Matching a set band gap: survey of crystals that contain nitrogen

Which of 11 crystals that contain nitrogen has a band gap of 3.114 eV, within 0.100 eV? Candidates are calculated one by one, using LAK in VASP 6.6.1. Structural relaxation was carried out separately, with LDA, prior to these calculations. Known values of mean atomic mass for the candidates are as follows.

| candidate | mean atomic mass (u) |
|---|---|
| Y2AlGa2InN6 (P1) | 45.26 |
| YScInN3 (C2/m) | 48.45 |
| Ta6CN2 (P312) | 125.08 |
| Hf3Ge3N8 (C2) | 61.82 |
| HfSi4GeN8 (Pm) | 33.97 |
| Si3N4 (P6_3/m) | 20.04 |
| HfSi2Ge3N8 (C2) | 40.33 |
| YSc6GaN8 (Pm) | 33.78 |
| TaNO (P2_1/c) | 70.32 |
| TiMoCN (P4/mmm) | 42.46 |
| Ge3N4 (Fd-3m) | 39.13 |

For crystals that contain nitrogen, previous results indicate that the band gap is mostly smaller where the mean atomic mass is higher. The choice of the next candidate follows this trend. Starting with HfSi2Ge3N8, the band gap comes out at 2.827 eV. Next comes HfSi4GeN8, chosen for its lower mean atomic mass of 33.97 u because the last result was too low, and it yields 3.702 eV. The straight line through the two latest results meets the target at a mean atomic mass of about 38.24 u. Among the remaining crystals Ge3N4, with 39.13 u, is closest, and its result is 3.193 eV. That matches the target of 3.114 eV, so this is the crystal being looked for.